To find the pressure giving AlB3N4 (Pmm2) a band gap of 2.216 eV (tolerance 0.010 eV), a series of PBE+D3(BJ) calculations was carried out in VASP. Results can only be obtained for 0, 0.5, 1, 1.5 and 2 GPa.

Starting at 0 GPa, the result is 2.292 eV. A value above the target from the first run, taken at an end of the range, leaves only one direction open. Next in that direction is 0.5 GPa, with a result of 2.222 eV. The result is within the tolerance, and no further runs are needed.